Calculations with PET-OMat-S in UPET 0.3.1 were used to establish the pressure at which B5As3N2 (Imm2) attained a lattice parameter a of 3.052 Å, with a tolerance of 0.005 Å. The grid of settings comprised 0, 4, 8, 12 and 16 GPa only.

The search began at 0 GPa, where the value was 3.103 Å. The value obtained so far was too high. Since pressure usually shortens the lattice parameters, the next run used 4 GPa, which gave 3.075 Å. A straight line through the last two runs reached the target at about 7.3 GPa. The nearest available setting was 8 GPa, which gave 3.050 Å. This agreed with the target of 3.052 Å within the tolerance, and no more runs were needed after three runs.